The aim is to locate the biaxial strain in the (100) plane for which the density of ZrHfTiSiO8 (P2) comes to 5.447 g/cm³ within 0.009 g/cm³, using r2SCAN in VASP 6.6.1. Runs are only possible at -2, -1, 0, +1 and +2 %, so the answer has to come from one of those settings.

At 0 %, the first result is 5.496 g/cm³. The value so far is too high, and since stretching a crystal usually lowers its density, the next setting to try is +2 %, which gives 5.406 g/cm³. A straight line through the last two runs reaches the target at about +1.1 %. The nearest available setting is +1 %, which gives 5.450 g/cm³. This is close enough to the target of 5.447 g/cm³, and the search ends after three runs.